Which of 11 crystals that contain silicon has a density of 7.256 g/cm³, within 0.300 g/cm³? To find out, we calculate the density with HSE06 in the unnamed plane-wave code, one candidate at a time. To guide the search, the mean atomic mass of each candidate is listed below:

```
candidate          mean atomic mass (u)
SiC (zinc blende)                    20
ZrSiC2 (P-4m2)                       36
SiGe2Sn3N8 (Cm)                      46
Li6SiSn2F18 (P3)                     24
SiO2 (C222_1)                        20
WSi2 (I4/mmm)                        80
CoPtSiGe (Pmc2_1)                    89
HfSiC2 (P-4m2)                       58
TiSiC2 (P-4m2)                       25
HfNi2Si2 (I4/mmm)                    70
Si4Ge3C (P-43m)                      43
```

Earlier results for crystals that contain silicon offer a useful guide: those with a higher mean atomic mass mostly have a higher density as well. Our first calculation, for WSi2, gives 9.943 g/cm³. The value lies above the target. A crystal with a lower mean atomic mass should help, so HfSiC2 (58 u) is next, giving 7.326 g/cm³. So this is the crystal we set out to find, and it took two runs to get there.